### Crystals of space group I4mm screened for a given density

Calculations with PBEsol in VASP 6.6.1 were run one candidate at a time to find which of 12 crystals of space group I4mm had a density of 5.8 g/cm³, within 0.3 g/cm³.

For all candidates, the mean atomic mass was available in advance, as listed in the following table.

```
candidate,mean atomic mass (u)
TiVHg,99.80
LaScPbO4,65.01
AlCoAg,64.59
InCu2AgAu2,123.95
HfTa3NbC5,87.43
Na4Zn4Sb2AsP,58.57
Cu2AgAuSn2,111.56
NbMoO5,38.41
AlNiCu,49.74
TiNbAl2Ru,59.16
GaCuSn,83.99
CeGaNi2P,71.64
```

Earlier results for crystals of space group I4mm showed that those with a higher mean atomic mass mostly had a higher density, and this guided the choice of candidates.

The search began with LaScPbO4. Its density was calculated as 7.4 g/cm³.

The result was above the target, and we moved to a lower mean atomic mass with AlNiCu (49.74 u), which gave 7.0 g/cm³.

Since the value was too high, the next candidate had a lower mean atomic mass. This was NbMoO5, with a mean atomic mass of 38.41 u, and it gave 3.5 g/cm³.

No crystal was found. The guiding rule, together with the values obtained so far, narrowed the expected mean atomic mass to the range from 38.41 u to 49.74 u, yet no candidate left untried lay within it. The nearest value came from AlNiCu, which gave 7.0 g/cm³.